At which pressure does the minimum direct gap of Mg2Pb (antifluorite) reach 1.24 eV, within 0.03 eV? Calculations with r2SCAN in GPAW answer the question. Calculations are available only at 0, 1.5, 3 and 4.5 GPa.

The calculation at 0 GPa, the first in the series, gives 0.75 eV.

The search began at the end of the range of settings, where the result came out too low. This leaves settings on one side only. With 1.5 GPa the calculation gives 0.93 eV.

By a linear estimate from the last two runs, the target lies at about 4.1 GPa. The closest setting that can be used is 4.5 GPa, and it gives 1.25 eV.

The target is reached within the tolerance, and the search finishes here.